This section follows a search among 13 crystals of space group Pm-3m that contain carbon for a maximum zone-centre phonon frequency without LO shift of 452.51 cm⁻¹, within 10.00 cm⁻¹, in which the candidates are calculated one at a time with PBEsol in VASP 6.6.1.

As a starting point, the following table lists the volume per atom for each candidate, as known from earlier calculations.

```
candidate  volume per atom (Å³)
Ti4CN3                     9.44
Sc3InC                    18.30
Lu3TlC                    21.00
Lu3InC                    21.03
ScRh3C                    13.25
Y3SnC                     22.57
Zr4CN3                    12.03
Ca3TeC                    24.39
V4C3N                      8.66
NdRh3C                    14.23
Sc3SnC                    18.04
Hf4CN3                    11.53
Ti3TlC                    14.92
```

Earlier results for crystals of space group Pm-3m that contain carbon show that those with a larger volume per atom mostly have a lower maximum zone-centre phonon frequency without LO shift. This guides the choice among the candidates.

1. For the first candidate, Hf4CN3, the maximum zone-centre phonon frequency without LO shift is found to be 587.69 cm⁻¹.
2. Since the result exceeds the target, we turn to a larger volume per atom and take Sc3SnC, with 18.04 Å³, which gives 516.30 cm⁻¹.
3. The last two results, read as a straight line, place the target at a volume per atom of about 23.86 Å³. This points to Ca3TeC, the nearest of the remaining candidates at 24.39 Å³, which gives 355.94 cm⁻¹.
4. On a linear estimate from the last two results, the target corresponds to a volume per atom of roughly 20.57 Å³. The closest remaining candidate is Lu3TlC, at 21.00 Å³, which yields 385.69 cm⁻¹.
5. The value is below the target, and the next candidate is therefore Sc3InC, whose volume per atom of 18.30 Å³ is smaller. Its result is 451.19 cm⁻¹.

That agrees with 452.51 cm⁻¹ within the tolerance, so this crystal is the one we were looking for.